The question here is which pressure sets the volume per atom of NaScO2 (I4_1/amd) to 11.12 Å³, within 0.02 Å³, and we answer it with PBEsol calculations in VASP. The available settings are 0, 1.5, 3, 4.5 and 6 GPa, and no others.

The first run, at 0 GPa, gives 11.24 Å³. The value so far is too high. Since pressure lowers the volume per atom, the next run moves to 3 GPa, which gives 10.98 Å³. A straight line through the two latest results crosses the target near 1.4 GPa. We therefore calculate at 1.5 GPa, the nearest setting, and get 11.11 Å³. This lies within the tolerance of the target, so the search ends.

All runs discussed above appear below, listed in the order in which they ran.

| pressure (GPa) | volume per atom (Å³) |
|---|---|
| 0 | 11.24 |
| 3 | 10.98 |
| 1.5 | 11.11 |